This search goes through 8 crystals of space group P-6m2, one at a time, until one shows a maximum zone-centre phonon frequency without LO shift of 1192 cm⁻¹ within 20 cm⁻¹. Method: rVV10 in the unnamed plane-wave code. The candidates, with mean nearest-neighbour distance as known from earlier calculations:

| candidate | mean nearest-neighbour distance (Å) |
|---|---|
| WSn3Te8 | 3.029 |
| InTe | 2.869 |
| TaMoS4 | 2.468 |
| TaWS4 | 2.469 |
| MgCdS2 | 2.454 |
| AlBN2 | 1.662 |
| ReSeS | 2.494 |
| W3MoO8 | 2.063 |

Among crystals of space group P-6m2, a larger mean nearest-neighbour distance has mostly gone with a lower maximum zone-centre phonon frequency without LO shift in earlier results, so that guides which candidate to try. The first candidate is MgCdS2. Its maximum zone-centre phonon frequency without LO shift comes out as 344 cm⁻¹. Since the value is too low, AlBN2 is tried next for its smaller mean nearest-neighbour distance of 1.662 Å. It gives 1204 cm⁻¹. This is the crystal sought, and the search ends.